This section searches 15 gallium-doped crystals for one with a substitution energy of -0.56 eV within 0.08 eV. Each candidate's substitution energy is calculated in turn with PET-OMat-S, using UPET 0.3.1.

The change in volume per atom of each candidate is known from earlier calculations and is listed below.

| candidate | crystal structure | defect | change in volume (%) |
|---|---|---|---|
| Zn2CdSe3 | P3m1 | Ga-doped, cell of 24 atoms | 1.432 |
| WSiGe | Cmmm | Ga-doped, cell of 36 atoms | 0.540 |
| SiGe5 | P3m1 | Ga-doped, cell of 24 atoms | 0.778 |
| Si3SnC4 | P-43m | Ga-doped, cell of 32 atoms | -1.561 |
| LaRhSi3 | I4mm | Ga-doped, cell of 25 atoms | 0.835 |
| MnCo2Si | Heusler | Ga-doped, cell of 32 atoms | 0.660 |
| Li2InPd | F-43m | Ga-doped, cell of 32 atoms | -1.763 |
| Zr2SiSnO8 | I-4m2 | Ga-doped, cell of 48 atoms | 1.269 |
| CdAl2O4 | spinel | Ga-doped, cell of 56 atoms | -1.593 |
| HfTi3Si8 | C222 | Ga-doped, cell of 24 atoms | 0.930 |
| MgZn2 | cubic Laves | Ga-doped, cell of 24 atoms | 0.770 |
| Al7Cu | P2/m | Ga-doped, cell of 32 atoms | 0.284 |
| Si4GeC3 | P-43m | Ga-doped, cell of 32 atoms | 0.890 |
| Mg2GeO4 | spinel | Ga-doped, cell of 56 atoms | 0.654 |
| LiAg2 | P-3m1 | Ga-doped, cell of 27 atoms | 0.302 |

For gallium-doped crystals, previous results indicate that the substitution energy is mostly higher where the change in volume per atom is larger, and the search makes use of this. Starting with Ga-doped Al7Cu gives a substitution energy of 0.10 eV. Since the result is above the target, Ga-doped Si3SnC4 is chosen next for its smaller change in volume per atom of -1.561 %. Its result is -0.57 eV. This meets the target of -0.56 eV to within tolerance, and the search among the crystals ends.